# Finding the biaxial strain in the (001) plane at which GeO2 (rutile) reaches a target minimum direct gap

We sought the biaxial strain in the (001) plane at which the minimum direct gap of GeO2 (rutile) reaches 1.00 eV, within 0.01 eV, using PBE+D3(BJ) calculations in CP2K 2026.2. Only the settings 0, +0.5, +1 and +1.5 % are accessible in the present set of runs.

A first calculation at 0 % results in 1.10 eV. +1 % was tried next, because the first run, made at the end of the range of settings, gave a value that was too high and left candidates on one side only. It gave 1.03 eV. A straight line through the last two runs reaches the target at about +1.43 %. The nearest available setting, +1.5 %, gives 1.00 eV. The result agrees with the target of 1.00 eV within the tolerance, so the search stopped here.